**Finding the biaxial strain in the (001) plane that gives Hf3W3C5 (Cm) a target volume per atom**

This search asks at which biaxial strain in the (001) plane the volume per atom of Hf3W3C5 (Cm) reaches 12.35 Å³, within 0.01 Å³. PET-OMat-S calculations in UPET answer it. Runs exist only at the following settings: 0, +0.5, +1 and +1.5 %.

The search begins at 0 %, which gives 12.27 Å³. So far the result is too low. Because stretching a crystal usually gives it more volume, the next run uses +1 % and obtains 12.44 Å³. Drawing a straight line through the last two results, we expect the target at about +0.47 %. The run at +0.5 %, the nearest option, yields 12.35 Å³. This lies within the tolerance, so the search stops.